Task: find the strain along [110] under uniaxial stress at which the volume per atom of TaAl2Ir (I-4m2) reaches 15.038 Å³ within 0.020 Å³, using PBEsol calculations in VASP. Only the settings -2.4, -1.2, 0, +1.2 and +2.4 % are available for runs.

The run at +2.4 % comes out at 15.274 Å³. The value is too high. Since stretching a crystal usually gives it more volume, the next setting is 0 %, which gives 15.111 Å³. The last two runs, joined by a straight line, point to about −1.1 %. At −1.2 %, the closest available, the result is 15.026 Å³. The result is close enough to 15.038 Å³, so the search is complete after three runs.